Among 8 crystals of space group P-4m2, we seek one whose longitudinal speed of sound is 4.494 km/s within 0.100 km/s, calculating candidates one by one with r2SCAN in the unnamed plane-wave code.

For each candidate, the mean atomic mass is available beforehand, as shown below.

| candidate | mean atomic mass (u) |
|---|---|
| Zn2TeSe | 84.33 |
| GaInN2 | 53.14 |
| GaInAs2 | 83.60 |
| GaInP2 | 61.62 |
| GaInSb2 | 107.02 |
| Al3CuP2S2 | 33.82 |
| In2AsP | 83.88 |
| InAlN2 | 42.45 |

The choice is guided by earlier results for crystals of space group P-4m2, in which the longitudinal speed of sound is mostly lower where the mean atomic mass is higher. The first candidate is GaInSb2, whose longitudinal speed of sound comes out at 3.863 km/s. The value lies below the target, and In2AsP, whose mean atomic mass of 83.88 u is lower, is tried next. The result is 4.518 km/s. As the value lies within the tolerance of the target, this crystal is the one sought, found after two runs.